# Matching a wanted band gap within crystals that contain indium

Target: a band gap of 1.87 eV within 0.07 eV, among 11 crystals that contain indium. Each candidate is calculated in turn with GAM in VASP. Earlier calculations give the following values of mean nearest-neighbour distance for the candidates:

| candidate | structure | mean nearest-neighbour distance (Å) |
|---|---|---|
| Co3InN | Pm-3m | 2.097 |
| In2Co6CN | Fm-3m | 2.085 |
| In2Ge2O7 | C2/m | 1.829 |
| AlIn4P5 | I-4m2 | 2.517 |
| Sc2Al3InN6 | P-3m1 | 2.140 |
| In6Sb2AsP3 | P3m1 | 2.658 |
| Na2InH4IO4 | P4/nmm | 1.460 |
| InGaZnO4 | R3m | 2.026 |
| Y3Sc2InN6 | P-3m1 | 2.370 |
| Zr6In2Ni | P-62m | 2.882 |
| InPd6Sn | Fm-3m | 2.883 |

Earlier results for crystals that contain indium show that a larger mean nearest-neighbour distance mostly goes with a smaller band gap. This guides the choice among the candidates. First candidate: InGaZnO4, giving 1.40 eV. Too low, hence a smaller mean nearest-neighbour distance. In2Ge2O7, at 1.829 Å, gives 1.87 eV. The result is within the tolerance, and this crystal is the one sought.